Sought among 11 crystals that contain tantalum: a volume per atom of 15.8 Å³, within 0.3 Å³. Candidates are calculated one at a time with PBE in ABINIT.

Known mean atomic mass of each candidate:

```
candidate	structure	mean atomic mass (u)
TaNbB2O8	I-4m2	35.29
Li5TaO5	C2/m	26.88
Na2TaNbO6	R3	41.58
TiTa2C3	P-3m1	74.30
TaNbP2	P4/mmm	83.95
TaVMo	P3m1	109.28
Mg2TaAlO6	Fm-3m	35.25
TaPtIrW	Pmm2	188.02
TaN	rock salt	97.48
TaMo	Cmmm	138.45
LiTaO3	R3c	47.18
```

For crystals that contain tantalum, earlier results link a higher mean atomic mass mostly to a larger volume per atom. The choice of candidates follows this.

The first candidate, Mg2TaAlO6, gives 11.1 Å³. Below the target, so a higher mean atomic mass is tried next. TaVMo, at 109.28 u, gives 15.9 Å³. This crystal is the one looked for, and the search ends here.